## Finding the share of Cd replaced by Zn that gives Cd2TeSe (P-4m2) the wanted mean nearest-neighbour distance

At which share of Cd replaced by Zn does the mean nearest-neighbour distance of Cd2TeSe (P-4m2) reach 2.6116 Å, within 0.0070 Å? To answer this, we ran PBE calculations in the unnamed plane-wave code. Runs exist for 0, 25, 50, 75 and 100 % and for no other settings.

Starting at 100 %, we get 2.5518 Å.

At the end of the range, the first run gave a value that is too low. That leaves settings on one side only. Next is 50 %, which gives 2.6108 Å.

That is within the tolerance, so the search stops here.